# Crystals that contain cadmium with a prescribed band gap

Problem: which of 12 crystals that contain cadmium has a band gap of 1.232 eV, within 0.070 eV? The band gap is calculated with r2SCAN in GPAW 26.7.0, one candidate at a time.

The table below gives the known mean atomic mass of each candidate.

| candidate | mean atomic mass (u) |
|---|---|
| Zn2CdPb (F-43m) | 113 |
| LiCdAs (half-Heusler) | 65 |
| CdHg3Te3Se (Cm) | 147 |
| CsCdHCO3 (P-6m2) | 44 |
| LuCd (CsCl type) | 144 |
| CsCdH3 (cubic perovskite) | 50 |
| ZnCd3S4 (P-43m) | 66 |
| Mg5Cd6HgTe6S6 (P31m) | 81 |
| Zn3Cd2SeS4 (Cm) | 63 |
| CdCl2 (Pnnm) | 61 |
| Ga2CdPbAs4 (I-42m) | 95 |
| Cd4TeSe2S (Pm) | 96 |

Among crystals that contain cadmium, a higher mean atomic mass has mostly gone with a smaller band gap in earlier results. The search uses this as a guide.

First candidate: LiCdAs, with 0.410 eV. Since the value is below the target, we move to a lower mean atomic mass and take CsCdHCO3, whose mean atomic mass is 44 u. The result is 1.210 eV. The result is within the tolerance, so this is the crystal that was looked for.